To find which of 12 films with (010) faces has an ionisation energy of 5.131 eV within 0.200 eV, calculations with PBEsol in SIESTA were carried out candidate by candidate.

Values of the band gap, obtained in earlier calculations, are available for all candidates and are listed below.

```
candidate	crystal structure	film	band gap (eV)
SiGeO4(010)	Cmmm	12.3 Å	2.227
YTaO4(010)	P2/c	16.3 Å	4.038
MgSnO2(010)	P2_1/m	3.6 Å	1.712
ZrHfO4(010)	P2_1/m	7.2 Å	3.471
NaHO(010)	P2_1/m	8.4 Å	2.975
CaF2(010)	Pmc2_1	16.7 Å	5.797
Y2AlGaN4(010)	Cm	8.7 Å	1.557
Zn2NCl(010)	Pna2_1	3.6 Å	2.356
CoAs2(010)	P2_1/c	5.8 Å	0.259
HfSnO4(010)	Cmmm	13.6 Å	1.640
Ga3AsP2(010)	Imm2	17.5 Å	0.843
ScAlN2(010)	C2/m	7.6 Å	0.619
```

For films with (010) faces, earlier results indicate that the ionisation energy is mostly higher where the band gap is larger. This was taken into account when the candidates were chosen.

The search was begun with CoAs2(010), for which 4.905 eV was obtained. Too low a result led to the choice of a crystal with a larger band gap, namely ScAlN2(010) (0.619 eV), which yielded 3.641 eV. The result for ScAlN2(010) moved away from the target, contrary to the rule of thumb, so the band gap does not alone determine the outcome. The search was continued. As the value fell short of the target, SiGeO4(010), whose band gap is larger at 2.227 eV, was calculated next and gave 7.827 eV. Drawing a straight line through the last two results gives a band gap of about 1.191 eV. Calculation of Ga3AsP2(010), the nearest remaining candidate at 0.843 eV, yielded 5.038 eV. With this, the sought crystal was found after four runs in total.